The mean nearest-neighbour distance of crystals of space group P6_3/mmc and the search for a match

There are 13 crystals of space group P6_3/mmc to choose from. We want one with a mean nearest-neighbour distance of 2.4951 Å, give or take 0.0400 Å. Each candidate is calculated in turn with r2SCAN in VASP.

The table below gives the mean atomic mass of each candidate, which is known in advance.

| candidate | mean atomic mass (u) |
|---|---|
| Hf2SnC | 121.93 |
| Ni2AuSn3 | 111.75 |
| Li3Sb | 35.65 |
| NaLiTe2 | 71.28 |
| La2Tl | 160.73 |
| AlPt2 | 139.05 |
| YFeO3 | 38.55 |
| TiGe | 60.25 |
| CuScO2 | 35.12 |
| LiYO2 | 31.96 |
| Nb3Al3C5 | 38.16 |
| KTaO2 | 63.01 |
| ScInO3 | 41.55 |

Among crystals of space group P6_3/mmc, a higher mean atomic mass mostly goes with a larger mean nearest-neighbour distance, according to earlier results. The search uses this to pick the next candidate. First up is YFeO3, with a mean nearest-neighbour distance of 2.0144 Å. Too low. NaLiTe2 has a higher mean atomic mass, namely 71.28 u, so it comes next. It gives 2.9963 Å. Fitting a straight line to the last two results gives a mean atomic mass of about 54.57 u. So TiGe is next, at 60.25 u. Its result is 2.5189 Å. That is close enough to 2.4951 Å. The search among the crystals ends here.